Which pressure gives the wanted lattice parameter b for W2MoTeO12 (Pmmm)

At which pressure does the lattice parameter b of W2MoTeO12 (Pmmm) equal 7.666 Å, within 0.003 Å? Calculations with SevenNet-0 in SevenNet settle it. The search is limited to 0, 1.5, 3 and 4.5 GPa. Runs cannot be made at any other setting.

First run: at 0 GPa, the value is 7.687 Å. So far the result is too high. Since pressure usually shortens the lattice parameters, the search moves to 1.5 GPa. That run gives 7.667 Å. The result meets the target of 7.666 Å within the tolerance. The search stops after two runs.